Our aim is to find the number of layers at which SiS2 (P4_2/nmc) has an electron affinity of 3.56 eV, within 0.01 eV. To this end we carry out a series of HSE06@PBE calculations in GPAW 26.7.0. The starting point for these calculations was a set of structures already relaxed with r2SCAN+D3(BJ). We should keep in mind that runs are possible only at 1, 2, 3 and 4 layers.

The search opens with a run at 3 layers, which gives 3.60 eV.

Since the result is too high and one point does not reveal the direction, we try 4 layers next and obtain 3.62 eV.

The direction was wrong, so we move to the other side, to 2 layers, and find 3.56 eV.

The result therefore lies close enough to the target of 3.56 eV, and we stop after three runs.